We want the share of Cd replaced by Hg at which Mg2Cd3Te5 (I-4m2) has a lattice parameter a of 4.6113 Å, to within 0.0009 Å. The runs below use PET-MAD-S 1.6 in UPET 0.3.1. For this question, the choice is limited to 0, 16.7, 66.7, 83.3 and 100 %, since those are the only settings at which runs are possible.

We start at 100 %. This gives 4.6344 Å. Starting from an extreme setting, the first result was too high. Settings on that side are exhausted by definition, so we move inward to 83.3 %. The result there is 4.6298 Å. From a linear estimate through the last two points, the target should be reached at roughly 16 %. Running at the nearest setting, 16.7 %, gives 4.6136 Å. A straight line through the last two runs reaches the target at about 7 %. The nearest available setting is 0 %, which gives 4.6092 Å. The target of 4.6113 Å is bracketed by 0 % and 16.7 %, two neighbouring settings, and no available setting hits it within the tolerance. We report 0 % as the closest, at 4.6092 Å. Drawing a straight line between the two results gives a crossing at about 8 %.